I am searching 10 crystals that contain aluminium for a Debye temperature of 462.89 K, within 8.00 K, calculating one candidate at a time with PBE in VASP.

For each candidate I already have the mean atomic mass:

| candidate | mean atomic mass (u) |
|---|---|
| AlGa2InO6 (R3) | 38 |
| AlGaPN (R3m) | 35 |
| Al3SbAsP (Imm2) | 51 |
| Al3CoRh2 (P-3m1) | 58 |
| Sc3AlN4 (P-6m2) | 27 |
| Al5As3P2 (R3m) | 42 |
| AlIn2As3 (P3m1) | 80 |
| AlInP2 (R3m) | 51 |
| Al6As3PN2 (P31m) | 37 |
| AlGa2P3 (P3m1) | 43 |

Among crystals that contain aluminium, a higher mean atomic mass has mostly gone with a lower Debye temperature in earlier results, so I let that guide the choice.

Starting with AlGa2InO6, I get a Debye temperature of 575.26 K. Too high. I moved to Al3SbAsP, whose mean atomic mass is higher (51 u), and got 372.04 K. The linear estimate from the last two results is a mean atomic mass of about 45 u. The closest remaining candidate is AlGa2P3, at 43 u, which gives 455.79 K. That matches 462.89 K within tolerance, so I have my crystal.